At which pressure does the product of resistivity and mean free path of Pt3Sn (Cu3Au type) come to 31.043 ×10⁻¹⁶ Ω m², within 0.080 ×10⁻¹⁶ Ω m²? Calculations with PBE in VASP give the answer. Calculations are available only at the following settings: 0, 2, 4, 6 and 8 GPa.

At 0 GPa, the first run gives 32.271 ×10⁻¹⁶ Ω m². With the first run at the edge of the range and its value too high, there is just one direction left. We continue with 2 GPa and obtain 31.776 ×10⁻¹⁶ Ω m². The last step went the right way but not far enough, so the next run is at 6 GPa, further on. It gives 30.988 ×10⁻¹⁶ Ω m². With this result the target of 31.043 ×10⁻¹⁶ Ω m² is met, and the search ends. For an exact value of 31.043 ×10⁻¹⁶ Ω m², interpolation between the runs gives about 5.72 GPa.